Finding the biaxial strain in the (110) plane that gives Fe (I4/mmm) the wanted maximum atomic spin moment

Goal: find the biaxial strain in the (110) plane that brings the maximum atomic spin moment of Fe (I4/mmm) to 1.45 μB, give or take 0.01 μB. Method: PBE, code: VASP. Runs are possible only at -3.6, -2.4, -1.2 and 0 %.

A first calculation at 0 % yields 1.59 μB. The first run sat at one end of the available range and came out too high, so only settings on one side remain. The next run uses -1.2 % and gives 1.52 μB. A linear estimate from the last two runs points to about -2.4 %. We run at the closest available setting, -2.4 %, and get 1.45 μB. This is within the tolerance, and the search is complete after three runs.